## Finding a crystal with a wanted band gap among crystals of space group Cmcm that contain oxygen

The question is which of 9 crystals of space group Cmcm that contain oxygen reaches a band gap of 1.967 eV, with a tolerance of 0.100 eV. PBE calculations in the unnamed plane-wave code test one candidate at a time. Earlier calculations supply the volume per atom for all candidates, which are listed here.

```
candidate  volume per atom (Å³)
NbPO4                     11.37
Fe4O5                     10.13
NaHO                      11.37
MgSeO4                    12.76
VPO4                      11.11
Cu2O                      13.78
PbSbClO2                  19.71
TaCuO3                    16.66
TaPO4                     11.31
```

Among crystals of space group Cmcm that contain oxygen, a larger volume per atom mostly goes with a larger band gap, according to earlier results. The choice of candidate follows this.

1. The first calculation, for Fe4O5, gives 0.000 eV.
2. The result is too low. Next is Cu2O, whose volume per atom is larger at 13.78 Å³, and it gives 0.474 eV.
3. Too low, so the search moves to a larger volume per atom. TaCuO3, at 16.66 Å³, gives 1.607 eV.
4. The value falls short, so the next candidate has a larger volume per atom: PbSbClO2 (19.71 Å³), giving 1.976 eV.

Its result matches the target of 1.967 eV within the tolerance, and the search stops after four runs.